The question is at which biaxial strain in the (0001) plane the minimum direct gap of PtSnS4 (P-3m1) reaches 1.30 eV, within 0.01 eV. Calculations with PBE+D3(BJ) in GPAW are used to answer it. Calculations could be carried out only at the following settings: 0, +0.75, +1.5 and +2.25 %.

Starting at +0.75 %, the calculation yielded 1.21 eV. As the value is too low and the direction is not yet known, a second point was calculated at +1.5 %. The result was 1.14 eV.

A straight line through the last two runs reaches the target at about -0.21 %. The nearest available setting, 0 %, gave 1.30 eV. The target is thus met within the tolerance, and the search concludes.